This search runs through 8 crystals that contain indium, one calculation at a time, until one has a band gap of 0.86 eV, within 0.03 eV. All calculations use PBEsol in GPAW. Before these calculations, each structure was relaxed with another method, PBE.

We already know the mean atomic mass of all candidates. The table lists it.

| candidate | structure | mean atomic mass (u) |
|---|---|---|
| Al2Ga3InN6 | P3m1 | 38.50 |
| InBP2 | P3m1 | 46.89 |
| Ga7InAs3P5 | Cm | 61.41 |
| GaInSb2 | Ima2 | 107.02 |
| Sr2NbInN4 | C2/m | 54.87 |
| Ga3InTe4 | I-42m | 104.30 |
| In3As2P | P3m1 | 87.55 |
| AlIn3P4 | Pmm2 | 61.92 |

For crystals that contain indium, earlier results suggest a useful rule: where the mean atomic mass is higher, the band gap is mostly smaller. This helps decide which candidate to try.

Starting with Ga3InTe4, we find a band gap of 0.00 eV. The result is below the target. Turning to a crystal with a lower mean atomic mass, we pick Sr2NbInN4 (54.87 u) and get 0.42 eV. Too low, so we move to a lower mean atomic mass. The choice is Al2Ga3InN6, whose mean atomic mass is 38.50 u, and its result is 0.88 eV. With 0.88 eV, Al2Ga3InN6 meets the target of 0.86 eV. The search took three runs.